The search covers 13 crystals that contain molybdenum. The goal is a formation energy of -0.595 eV/atom, within 0.080 eV/atom. One by one, candidates get a PBE calculation in Quantum ESPRESSO 7.5. For each candidate, the volume per atom comes from earlier calculations. They are listed here.

\begin{tabular}{lrr}
\hline
candidate & structure & volume per atom (Å³) \\
\hline
Hf2NbMoC4 & R3m & 11.643 \\
TaWMo & P3m1 & 16.579 \\
Li2ReMoO6 & R-3 & 10.473 \\
CoNiMo2 & Pmmm & 13.020 \\
MoN & WC type & 10.161 \\
Ti2Nb3MoN6 & Cm & 10.313 \\
TaIn6Mo & P4/mmm & 20.986 \\
MnMo3N4 & P2/m & 9.632 \\
Ti2MoN3 & P-3m1 & 9.740 \\
MgMoPb2O6 & Fm-3m & 12.938 \\
W3Mo2 & C2/m & 15.976 \\
ZrHf2MoO8 & P2 & 14.000 \\
TaMo2 & CdI2 type & 16.476 \\
\hline
\end{tabular}

The choice follows a trend seen in earlier results for crystals that contain molybdenum. In these crystals, the formation energy mostly rises with the volume per atom. A larger volume per atom usually means a higher formation energy.

The search begins with Ti2MoN3. The calculation gives -1.213 eV/atom.

Too low. Hf2NbMoC4 has a larger volume per atom, namely 11.643 Å³, so it comes next. It gives -0.637 eV/atom.

The result is within the tolerance of the target value. This crystal is the answer.